Among 8 single layers, a crystal with an effective electron mass of 0.11 mₑ, within 0.01 mₑ, was sought. Candidates were calculated one after another using SCAN in VASP. Before these calculations, the structures had been relaxed with r2SCAN+D3(BJ).

Earlier calculations had already given band gap for every candidate. These values are listed below.

| candidate | band gap (eV) |
|---|---|
| ZrHf2TiBr4N4 | 1.765 |
| MoSeS | 1.674 |
| WS2 | 1.926 |
| CdMoTeO6 | 3.530 |
| HgPbTe2 | 0.435 |
| W2MoS6 | 1.802 |
| WMoSe2S2 | 1.711 |
| GeSn2Se6 | 0.620 |

In earlier results for single layers, a larger effective electron mass was mostly found where the band gap was larger. This trend guided the search.

WMoSe2S2 was calculated first and gave 0.40 mₑ.

The value was too high. The search moved to a smaller band gap with GeSn2Se6 (0.620 eV), which gave 0.33 mₑ.

To bring the value down toward the target, HgPbTe2 was taken next for its smaller band gap of 0.435 eV. The result was 0.04 mₑ.

The search ended without a match. Based on the results so far and the rule that guided the search, the wanted crystal was expected to have a band gap between 0.435 eV and 0.620 eV, but none of the untried candidates fell in that range. The closest result was that of HgPbTe2, at 0.04 mₑ.